**Strain normal to the plane of PbSbAsO6 (P-31c) as a function of biaxial strain in the (0001) plane**

The target is a strain normal to the plane of -2.473 % ± 0.300 % for PbSbAsO6 (P-31c). The required biaxial strain in the (0001) plane is found from LDA runs in CP2K 2026.2. The accessible settings are restricted to -2.4, -1.2, +1.2 and +2.4 %.

Starting at -2.4 % gives 2.763 %.

Because a crystal that is stretched in a plane usually gets thinner across it, a value that is too high points to -1.2 %. It gives 1.399 %.

Linear estimation puts the target at about +2.2 %. The nearest setting available is +2.4 %, giving -2.639 %.

This meets the target of -2.473 % within tolerance, ending the search after three runs.